For HfSiC2 (R3m), the thickness of a film with (11-20) faces giving a surface energy of 1.75 J/m², with a tolerance of 0.02 J/m², was searched for. The calculations were carried out at the PBE level using GPAW. Calculations can be performed only at the following settings: 5, 6.6, 8.3 and 9.9 Å.

The first run, at 6.6 Å, gave 1.50 J/m². The first value lies below the target. To establish which way to proceed, a second run was carried out at 9.9 Å. The result was 1.35 J/m².

The previous change increased the deviation from the target. The direction was therefore reversed, and a run at 5 Å gave 1.74 J/m². The target of 1.75 J/m² is thus met within the tolerance, and the search is ended after three runs.